At which biaxial strain in the (001) plane does the mean nearest-neighbour distance of Bi4PClO4 (C2/m) reach 2.383 Å, within 0.001 Å? Calculations with MACE-MPA-0 in MACE answer this. Runs can only be done at -3, -2, -1 and 0 %. Nothing in between is available.

Starting at 0 %, the calculation returns 2.397 Å. We know that stretching a crystal usually moves its atoms apart. With the value so far too high, the next setting to try is -2 %. It gives 2.384 Å. This lies within the tolerance, and the search ends.